## Dependence of the density of CuAuPd4Sn2 (Pmmm) on the biaxial strain in the (001) plane and choice of a working point

For CuAuPd4Sn2 (Pmmm), the biaxial strain in the (001) plane is to be found at which the density comes to 11.89 g/cm³ ± 0.02 g/cm³. Each setting is calculated with PET-OMat-S in UPET. We can perform runs at -4.5, -3, -1.5 and 0 %, but at no other settings.

A first calculation at 0 % returns 11.53 g/cm³. The present result is too low, and stretching a crystal usually lowers its density. This points to −1.5 % as the next setting. There the value comes out at 11.65 g/cm³. A straight line through the last two runs reaches the target at about −4.5 %. The nearest available setting is −4.5 %, which gives 11.88 g/cm³. That is within the tolerance, and no further run is needed.

Each run mentioned above appears once in the table below, in the order of execution.

\begin{tabular}{lr}
\hline
strain (\%) & density (g/cm³) \\
\hline
0 & 11.53 \\
-1.5 & 11.65 \\
-4.5 & 11.88 \\
\hline
\end{tabular}